**Finding the biaxial strain in the (0001) plane that gives GaAlN2 (P3m1) the density we want**

This example shows how to search for the biaxial strain in the (0001) plane that brings the density of GaAlN2 (P3m1) to 4.64 g/cm³, within 0.01 g/cm³. Each run is a PBEsol calculation in VASP. Only the following settings are available for the runs: 0, +1.5, +3 and +4.5 %.

Our first calculation is at +3 %. The result is 4.54 g/cm³.

With the value currently too low, we can use the fact that stretching a crystal usually lowers its density. This points us to +1.5 %, which gives 4.64 g/cm³. This is near enough to 4.64 g/cm³, so we stop after two runs.